Our goal here: a mean nearest-neighbour distance of 3.063 Å for Bi2Te2Se (single layer), within 0.001 Å, by choosing the right biaxial strain in its plane. All runs are done with PBE+D3 in CP2K. Calculations are limited to this set: -0.75, 0, +0.75 and +1.5 %.

Starting at 0 %, we obtain 3.070 Å. The result so far is too high. Since stretching a crystal usually moves its atoms apart, the next run uses -0.75 %, which gives 3.063 Å. This is within the tolerance of the target, so the search stops here.